## Finding the biaxial strain in the (0001) plane that gives HfSiC2 (R3m) a chosen band gap

For HfSiC2 (R3m), I searched for the biaxial strain in the (0001) plane that gives a band gap of 1.33 eV within 0.01 eV, using calculations with rev-vdW-DF2 in CP2K 2026.2. Only -2, -1, 0, +1 and +2 % could be used as settings in my runs.

The first calculation was at 0 %, and the result was 1.27 eV. With the value too low and only one point so far, I needed a second run to see the trend. At -2 % I got 1.17 eV. Using the last two runs for a linear estimate, I expected the target at roughly +1.2 %. At +1 %, the closest setting I had, the result was 1.30 eV. A straight line through the last two runs reaches the target at about +1.7 %. The nearest setting I could use was +2 %, and it gave 1.33 eV. Because this result is within the tolerance of the target, I did not need any further runs.